## The biaxial strain in its plane at which TaMoTeSe3 (single layer) reaches a set mean nearest-neighbour distance

This section looks for the biaxial strain in its plane that gives TaMoTeSe3 (single layer) a mean nearest-neighbour distance of 2.5965 Å, within 0.0009 Å. All runs use PET-OMat-S in UPET 0.3.1. Calculations are available only at -2, -1, 0, +1 and +2 %.

The starting point is +1 %. There the value is 2.6057 Å.
A result that is too high calls for a change of setting. The change is chosen because stretching a crystal usually moves its atoms apart. 0 % is taken next. It yields 2.5993 Å.
Further in the same direction lies −1 %. The run there gives 2.5948 Å.
The target is 2.5965 Å. It lies between the results of −1 % and 0 %, which are next to each other. Neither is close enough. The best available setting is −1 %, giving 2.5948 Å. Interpolating between the two gives about −0.6 %.